# Finding a prescribed density of states near the Fermi level within crystals that contain lead

Among 14 crystals that contain lead, we seek one with a density of states near the Fermi level of 0.08 states/eV per atom (within 0.02 states/eV per atom). Candidates are calculated singly, with LDA in Elk, until one meets this. The geometries were not relaxed with the method used here but beforehand with r2SCAN.

The mean atomic mass is already known for every candidate and is listed in the table below.

```
candidate,structure,mean atomic mass (u)
CdPbP2,P-4m2,95.39
Si3Pb,P-4m2,72.86
SrPb3,Cu3Au type,177.30
TiPbSe3,cubic perovskite,98.40
IrPbAsP,P3m1,126.33
PtPb2,fluorite,203.16
PbSbNO2,P4/mmm,74.99
LiPd2Pb,Heusler,106.75
GePb,wurtzite,139.91
PbS,P4_2/mmc,119.63
RuPbAsP,P3m1,103.54
CdPbS2,P4/mmm,95.93
ZnBePb2As4,I-42m,98.56
Ir3Pb,Cu3Au type,195.96
```

The choice is guided by earlier results for crystals that contain lead, in which those with a higher mean atomic mass mostly have a higher density of states near the Fermi level as well.

The first candidate is Ir3Pb, whose density of states near the Fermi level comes out as 1.40 states/eV per atom. As the result lies above the target, the next choice is Si3Pb, with a lower mean atomic mass of 72.86 u. It gives 0.07 states/eV per atom. This crystal meets the requirement, and the search is complete.